Tuning the band gap of Sn2SeS3 (Pmc2_1) by strain along [010] under uniaxial stress

The band gap of Sn2SeS3 (Pmc2_1) is to be brought to 0.61 eV, within 0.01 eV, by choosing the strain along [010] under uniaxial stress. The calculations use GPAW with PBE+D3(BJ). Calculations can be done at -1.2, 0, +1.2 and +2.4 % and at no other setting.

At +1.2 %, the first run gives 0.65 eV. This is too high, and one run does not show which way to go, so a second run is made at -1.2 %. It gives 0.77 eV. By a linear estimate from the last two runs, the target lies at about +2.0 %. The next run is at +2.4 %, the nearest available setting, and gives 0.58 eV. Since +1.2 % and +2.4 % are neighbours and their results bracket 0.61 eV without either falling within the tolerance, the search stops here. Of the two, +2.4 % is closer, at 0.58 eV, and a straight line between them meets the target at about +1.9 %.